## Finding the biaxial strain in the (001) plane that gives CuAsS (Pnma) the wanted mean nearest-neighbour distance

Goal: find the biaxial strain in the (001) plane at which CuAsS (Pnma) has a mean nearest-neighbour distance of 2.264 Å, give or take 0.001 Å. Method: r2SCAN in VASP. The settings we could run are -1, 0, +1 and +2 %. Nothing in between was computed.

Run 1 at 0 % comes out at 2.269 Å.

The value so far is too high. Since stretching a crystal usually moves its atoms apart, the next run goes to -1 %, which gives 2.264 Å. Close enough to the target of 2.264 Å. Done after two runs.